Among 11 films with (11-20) faces, we look for an ionisation energy of 2.109 eV, with a tolerance of 0.200 eV. The ionisation energy is calculated with PBE0@PBE in GPAW, one crystal after another. The structures used here come from an earlier relaxation with r2SCAN.

Here are the band gaps of the candidates, from calculations done before.

| candidate | crystal structure | film | band gap (eV) |
|---|---|---|---|
| NaNbO3(11-20) | R3c | 8.2 Å | 5.493 |
| GaAs(11-20) | wurtzite | 8.1 Å | 2.745 |
| RbBrO3(11-20) | R3m | 12.3 Å | 6.442 |
| MgCdSeS(11-20) | P3m1 | 6.2 Å | 3.883 |
| HfSiC2(11-20) | R3m | 6.6 Å | 2.268 |
| CdTe(11-20) | wurtzite | 6.9 Å | 3.177 |
| KInS2(11-20) | R-3m | 5.9 Å | 3.438 |
| Al2SbP(11-20) | R3m | 4.1 Å | 3.243 |
| Cs2PtC2(11-20) | P-3m1 | 5.8 Å | 1.843 |
| Cs2O(11-20) | R-3m | 8.3 Å | 2.710 |
| Zn2CdSe3(11-20) | P3m1 | 8.2 Å | 3.278 |

Earlier work on films with (11-20) faces shows that their ionisation energies mostly grow with their band gaps, so the band gap of a candidate is a fair guide to its ionisation energy.

1. The first candidate is CdTe(11-20), and its ionisation energy comes out as 6.305 eV.
2. Too high, so we pick a smaller band gap. For Cs2PtC2(11-20), with 1.843 eV, we get 2.229 eV.

So this is the crystal that matches the target of 2.109 eV, and the search ends.